At which share of Na replaced by Li does the mean nearest-neighbour distance of NaCNO (R3m) reach 1.502 Å, within 0.006 Å? Calculations with PBE in VASP 6.6.1 answer this. The available settings are 0, 33.3, 66.7 and 100 %. Runs at other settings are not possible.

At 100 %, the first calculation gives 1.447 Å. The value from the first run, made at an end of the range, is too low. The settings left all lie on one side. The next run uses 66.7 % and yields 1.458 Å. Continuing in the same direction to 33.3 % gives 1.490 Å. Since the last step fell short, the next run goes on to 0 % and gives 1.522 Å. Between 0 % and 33.3 %, two neighbouring settings, the result passes 1.502 Å without either run falling within the tolerance. The best available setting is 33.3 %, with 1.490 Å, and a linear estimate puts the target at about 21 %.